## Searching crystals of three elements for a target band gap

The goal is a band gap of 1.598 eV, within 0.030 eV, found among 8 crystals of three elements. The band gap of each candidate is calculated in turn with B3LYP in the unnamed plane-wave code. The structures come from an earlier relaxation with PBE+D3(BJ). The mean atomic mass of every candidate is already known and listed below.

| candidate | mean atomic mass (u) |
|---|---|
| ZnSn3O4 (Pmm2) | 60.7 |
| ZnSn3O4 (P-1) | 60.7 |
| InCuCl4 (P2/m) | 53.4 |
| ZnSn3O4 (Fmm2) | 60.7 |
| InAuF4 (Cmmm) | 64.6 |
| WTeSe (R3m) | 130.1 |
| GaAuF4 (Cmmm) | 57.1 |
| ScAuF4 (Cmmm) | 53.0 |

Among crystals of three elements, a higher mean atomic mass has mostly gone with a smaller band gap in earlier results. That guides the choice here. Candidate one is ZnSn3O4 (Fmm2), which gives 2.428 eV. That is too high, so next is a crystal with a higher mean atomic mass. This is WTeSe, at 130.1 u, and it gives 1.611 eV. That fits the target of 1.598 eV. The crystal is found after two runs.